For Ga2Sb4Te3Se6 (single layer), the biaxial strain in its plane was sought at which the minimum direct gap equals 0.586 eV, within 0.004 eV. The answer was obtained from PBE+D3 calculations in CP2K. Before these calculations, the structures were relaxed with PBE. Only 0, +1, +2 and +4 % are available as settings for these runs.

First, a run at 0 % was made, giving 0.574 eV.

Since the first run already used an extreme setting and its value came out too low, the search could only continue in one direction. The next run was made at +1 %, which gave 0.584 eV.

This lies within the tolerance, and the search was stopped after two runs.